At which strain along [1-100] under uniaxial stress does the volume per atom of Sn4SeS7 (R3m) equal 23.913 Å³, within 0.010 Å³? The question is answered by PET-MAD-S 1.6 calculations in UPET 0.3.1. The admissible settings for a run are limited to -0.75, 0, +0.75 and +1.5 %.

At 0 %, the first run yields 24.006 Å³.

At this stage the result was too high. It is known that stretching a crystal usually gives it more volume. Accordingly, the search moved to -0.75 %, where the calculated value was 23.915 Å³.

The run at -0.75 % gives 23.915 Å³, which meets the target. In total, two runs were made.